Tuning the transverse strain of C (diamond) by adjusting the strain along [111] under uniaxial stress

This search looks for the strain along [111] under uniaxial stress that brings the transverse strain of C (diamond) to 0.058 %, with a tolerance of 0.010 %, using PBE calculations run in SIESTA 5.4.2. The available settings for this search are -2.4, -1.2, +1.2 and +2.4 %, so the answer has to be taken from these alone.

The initial setting is +2.4 %, and it gives -0.091 %. Because a crystal that is stretched in one direction usually shrinks across it, a result that is too low tells us which side of the range to try next. We therefore choose +1.2 % and obtain -0.051 %. Based on a linear estimate through the last two runs, the target should lie at about -2.1 %. At -2.4 %, the nearest available setting, the result is 0.126 %. Drawing a straight line through the two most recent points gives roughly -1.0 % for the target. The closest setting we can use is -1.2 %, and it yields 0.059 %. This is within the tolerance of the target, so the search ends here.